Among 9 crystals that contain sulfur, we look for an elastic constant C11 of 204.8 GPa. A deviation of up to 5.0 GPa is accepted. Candidates are calculated one by one with PBE+D3(BJ), using VASP 6.6.1. Here is the formation energy for each candidate, taken from earlier calculations.

```
candidate,structure,formation energy (eV/atom)
Bi2Sb2Te3S3,R3m,-0.306
GaInS2,P3m1,-0.622
WMo3S8,P-6m2,-0.992
MoSeS,P6_3mc,-0.839
Re2Se3S,P3m1,-0.173
Mo2TeSe2S,R3m,-0.621
Zr2HfSeS5,P3m1,-1.618
GeSeS,P-3m1,-0.235
In2SeS,P-3m1,-0.525
```

We use a trend from earlier results. In crystals that contain sulfur, the elastic constant C11 is mostly lower when the formation energy is higher.

1. We calculate In2SeS first. It gives 67.7 GPa.
2. Too low. We move to a lower formation energy and pick WMo3S8, whose formation energy is -0.992 eV/atom. This gives 237.6 GPa.
3. A straight line through the last two results puts the target at a formation energy of about -0.902 eV/atom. Of the remaining candidates, MoSeS comes nearest (-0.839 eV/atom). It gives 208.3 GPa.

So the search ends with this crystal, close enough to 204.8 GPa.